Our aim is to tune the biaxial strain in the (11-20) plane until the band gap of Mg2Zn3CdSe6 (P3m1) equals 1.045 eV within 0.001 eV, with every step computed using PBEsol in VASP 6.6.1. Runs can be made at -1, -0.5, 0, +0.5 and +1 %, but not at values in between or beyond these.

A first calculation at −0.5 % returns 1.043 eV. This is too low, and a single run does not tell us which way to move, so a second run is made at −1 %. It gives 1.045 eV. At −1 % we obtain 1.045 eV, close enough to 1.045 eV, so the search is complete after two runs.